This entry looks for an electron affinity of 4.408 eV, to within 0.100 eV, among 11 films that contain oxygen, calculating one candidate at a time with HSE06 in the unnamed plane-wave code. Relaxation of the structures was done separately, with PBE, ahead of these runs. Earlier calculations already give the band gap of every candidate, listed below.

```json
[
  {"candidate": "AlInCu2O4(11-20)", "crystal structure": "P-3m1", "film": "7.8 Å", "band gap (eV)": 1.48},
  {"candidate": "TiO2(010)", "crystal structure": "Pbca", "film": "13.9 Å", "band gap (eV)": 3.79},
  {"candidate": "Li2TiCoO4(010)", "crystal structure": "C2/m", "film": "5.9 Å", "band gap (eV)": 3.74},
  {"candidate": "SiO2(110)", "crystal structure": "C222_1", "film": "13.2 Å", "band gap (eV)": 3.17},
  {"candidate": "RbBiO2(001)", "crystal structure": "C2/c", "film": "5.0 Å", "band gap (eV)": 3.46},
  {"candidate": "SrCaTi2O6(100)", "crystal structure": "I-42m", "film": "10.9 Å", "band gap (eV)": 4.10},
  {"candidate": "SrZrTiPbO6(100)", "crystal structure": "I-4", "film": "11.4 Å", "band gap (eV)": 3.87},
  {"candidate": "ScAlMgO4(11-20)", "crystal structure": "R3m", "film": "8.2 Å", "band gap (eV)": 5.04},
  {"candidate": "MgCd3O4(010)", "crystal structure": "Cm", "film": "8.9 Å", "band gap (eV)": 2.22},
  {"candidate": "SrTiO3(100)", "crystal structure": "I4/mcm", "film": "8.3 Å", "band gap (eV)": 3.90},
  {"candidate": "Mg3Zn2O5(010)", "crystal structure": "Immm", "film": "8.6 Å", "band gap (eV)": 3.92}
]
```

Within films that contain oxygen, earlier results mostly pair a larger band gap with a smaller electron affinity. The selection follows this.

For SrCaTi2O6(100), the first candidate, the calculated electron affinity is 3.105 eV.

Too low. Next is SiO2(110), which has a smaller band gap (3.17 eV), giving 4.431 eV.

That matches the target within tolerance, and the search ends with this crystal.